# Finding the biaxial strain in the (001) plane that sets the band gap of Al4AsP3 (Cm)

At what biaxial strain in the (001) plane does the band gap of Al4AsP3 (Cm) reach 1.317 eV, to within 0.010 eV? We answer this with calculations using PBE+D3 in Quantum ESPRESSO. Before these calculations were made, each structure was relaxed using PBE. The settings at which a run can be made are 0, +1.2, +2.4 and +3.6 %, and none besides.

A first calculation at 0 % yields 1.489 eV. The opening run, at an extreme setting, gave too high a value. That leaves settings on a single side. Next is +2.4 %, with a result of 1.317 eV. We are within the tolerance, so the search is complete.